This search runs through 12 crystals of space group Pm that contain sulfur, one PBE calculation in SIESTA 5.4.2 at a time, until a mean nearest-neighbour distance of 2.4727 Å, within 0.0100 Å, turns up. Below, each candidate appears with its known mean atomic mass.

\begin{tabular}{lr}
\hline
candidate & mean atomic mass (u) \\
\hline
Zn8TeSe2S5 & 60.6 \\
Zn3GeTeSe2S & 73.3 \\
Mg3HgSeS3 & 56.1 \\
MgCu3SeS3 & 48.8 \\
Nb2Mo2SeS5 & 61.7 \\
MgZn3SeS3 & 49.4 \\
Pt2Te2SeS & 126.1 \\
Nb2Mo2Se3S3 & 71.1 \\
Zn8Te3Se2S3 & 72.5 \\
SrPbS2O6 & 45.5 \\
Zn8Te5Se2S & 84.4 \\
Pd2Te2SeS & 96.5 \\
\hline
\end{tabular}

Among crystals of space group Pm that contain sulfur, a higher mean atomic mass mostly goes with a larger mean nearest-neighbour distance, according to earlier results. The search uses this to pick its next candidate.

We begin with Nb2Mo2SeS5, which gives 2.4518 Å. That is too low, so we pick a crystal with a higher mean atomic mass: Nb2Mo2Se3S3, with 71.1 u. It gives 2.4787 Å. Nb2Mo2Se3S3 meets the target with 2.4787 Å, after two runs.